### HfTi3O8 (C2/m): search over biaxial strain in the (100) plane for a target band gap

The question was at which biaxial strain in the (100) plane the band gap of HfTi3O8 (C2/m) came to 1.882 eV, within 0.007 eV. This was answered by PBEsol calculations in VASP. Runs were possible only at -2, -1, 0, +1 and +2 %.

The series began at 0 %, with a result of 1.937 eV. Since the value was too high and one run gave no direction, the next run was placed at +2 %. Result: 1.880 eV.

The result lay within the tolerance, so the search stopped there. For exactly 1.882 eV, interpolation between the runs gave a setting of about +1.93 %.